# Finding a crystal with a given mean nearest-neighbour distance among crystals that contain bismuth

Among 12 crystals that contain bismuth, which one has a mean nearest-neighbour distance close to 1.9082 Å? We accept anything within 0.0400 Å. Each run is a SevenNet-0 calculation in SevenNet 0.13.0. For each candidate, the mean atomic mass is already known. Here it is:

| candidate | mean atomic mass (u) |
|---|---|
| Sr3Bi4 (Fdd2) | 157.0 |
| MnSnBi2O6 (Cm) | 68.8 |
| Sr2ScBiO6 (P4/mmm) | 52.5 |
| Bi4AsIO4 (C2/m) | 110.2 |
| AlInBiSb (R3m) | 118.1 |
| BaBiO3 (cubic perovskite) | 78.9 |
| LiBiS2 (R-3m) | 70.0 |
| LuBiSb (C2) | 168.6 |
| CuAuSn4Bi4 (C2) | 157.1 |
| Nb4AgBiO12 (P-1) | 48.9 |
| Sr2TaBiO6 (Pmm2) | 66.1 |
| LiBiI4 (Imma) | 120.6 |

Among crystals that contain bismuth, earlier results link the two properties. A higher mean atomic mass mostly comes with a larger mean nearest-neighbour distance. That guides the next choice.

First up is Sr2TaBiO6, which gives 2.1046 Å.

Too high. We move to Nb4AgBiO12, whose mean atomic mass is lower at 48.9 u. That gives 1.9168 Å.

This is close enough. Nb4AgBiO12 comes out at 1.9168 Å. In total we needed two runs.